The task is to find the strain along [110] under uniaxial stress for which the volume per atom of TiO2 (I4_1/amd) equals 11.32 Å³, allowing 0.01 Å³. Runs are done with Buckingham in LAMMPS. The available settings are -2, -1, 0, +1 and +2 %. No runs are possible between or beyond them.

The first calculation, at +2 %, comes out at 11.38 Å³. +1 % next, because the value is too high and stretching a crystal usually gives it more volume. Result: 11.36 Å³. From a linear estimate the target lies at about -1.0 %. The run at -1 %, as near as is available, gives 11.31 Å³. This is close enough to 11.32 Å³, so the search ends here, after three runs.